The search for a specified minimum optical phonon frequency among crystals that contain antimony

Among 9 crystals that contain antimony, we seek one with a minimum optical phonon frequency of 52 cm⁻¹ (within 2 cm⁻¹). Candidates are calculated singly, with PET-OMat-S in UPET, until one meets this.

Previous calculations provide the bulk modulus of each candidate, and the table below gathers them together.

```
candidate	structure	bulk modulus (GPa)
Fe3Sb	Cu3Au type	95.2
Zr2Si3Sb	C2/m	107.8
Ga3InSbN3	Pmm2	99.4
Al3BiSbP	P3m1	51.4
In4Sb2AsP	Pmm2	43.0
Al3GaIn2Sb6	P3m1	43.5
Al8Sb3As5	Cm	58.6
Al5BiSb4	R3m	46.2
Mn3Ga2Co6Sb	P-3m1	182.6
```

Since earlier results for crystals that contain antimony show the minimum optical phonon frequency mostly to be higher when the bulk modulus is higher, the candidates are chosen with this in mind.

First, Al5BiSb4 is calculated, giving 32 cm⁻¹. That is too low, so the next candidate is a crystal with a higher bulk modulus: Al8Sb3As5, whose bulk modulus is 58.6 GPa. It gives 52 cm⁻¹. The result fits the target, so this is the crystal in question. In all, two runs were made.